## The strain along [001] under uniaxial stress at which ZnO (zinc blende) reaches a target uniaxial stress

We search for the strain along [001] under uniaxial stress that sets the uniaxial stress of ZnO (zinc blende) to −1.02 GPa within 0.10 GPa. Each run uses PBE+D3(BJ) in SIESTA. Calculations are available only at -2, -1, +1 and +2 %.

At +2 %, the first calculation yields 1.32 GPa. The result to date is too high. The next step follows from the fact that more stretching needs more tensile stress. Setting −1 % gives −0.66 GPa.

A linear estimate from the last two runs points to about −1.5 %. We run the closest available setting, −2 %. This yields −0.95 GPa. It matches −1.02 GPa within the tolerance. The search ends after three runs.